Which of 11 crystals that contain nitrogen has a band gap of 2.42 eV, within 0.10 eV? We calculate the band gap for one candidate at a time, with DD-RSH-CAM in VASP. We take the structures as relaxed with PBEsol. The table gives the known mean atomic mass of each candidate.

| candidate | mean atomic mass (u) |
|---|---|
| TiCdN2 (I-42d) | 47.07 |
| YScIn2N4 (R3m) | 52.44 |
| CaTiN2 (I-42d) | 28.99 |
| ScGaIn2N4 (R3m) | 50.04 |
| MgTiN2 (I-42d) | 25.05 |
| ZrSi5N8 (I-4) | 24.55 |
| Si5SnN8 (I-4) | 26.51 |
| HfSi5N8 (I-4) | 30.78 |
| ScAlIn2N4 (R3m) | 44.70 |
| TiZnN2 (I-42d) | 35.32 |
| Si5GeN8 (I-4) | 23.22 |

The choice follows a trend from earlier results for crystals that contain nitrogen: a higher mean atomic mass mostly comes with a smaller band gap.

1. The first candidate is Si5SnN8. Its band gap comes out as 5.37 eV.
2. We need a lower value, so we move to a higher mean atomic mass. ScGaIn2N4 has 50.04 u and gives 2.38 eV.

This crystal fits the target of 2.42 eV. We end the search here.